The question is which of 12 crystals of space group Pm has a volume per atom of 26.383 Å³ to within 0.200 Å³. The volume per atom is obtained candidate by candidate from rev-vdW-DF2 calculations in Quantum ESPRESSO.

The following list gives the known mean atomic mass for all candidates.

| candidate | mean atomic mass (u) |
|---|---|
| Sc3Ge2BiTe8 | 107.85 |
| Sn2Pb2Se3S | 115.10 |
| BaPbC2S2N2Cl2 | 53.16 |
| Ge8Te2Se3S3 | 73.08 |
| SbAs3Te4Se2 | 101.49 |
| Bi4Sb4Te5SeS6 | 111.61 |
| Sn4TeSe2S | 99.06 |
| Ge3SnTe2Se2 | 93.72 |
| GeSnSeS | 75.59 |
| Ge4Te3S | 88.17 |
| Mo4Te7S | 109.09 |
| Ge2Sn2TeSe2S | 87.54 |

Earlier results for crystals of space group Pm show that those with a higher mean atomic mass mostly have a larger volume per atom, and we use this to guide the choice of the next candidate. We start with Bi4Sb4Te5SeS6 and obtain a volume per atom of 28.749 Å³. The value is too high. A lower mean atomic mass should help, so we take Ge3SnTe2Se2, whose mean atomic mass is 93.72 u, and obtain 26.781 Å³. On a straight line through the last two points, the target corresponds to a mean atomic mass of about 90.10 u. We therefore take Ge4Te3S, whose mean atomic mass of 88.17 u is the closest left, and obtain 26.441 Å³. We have therefore found the crystal in question and can stop here.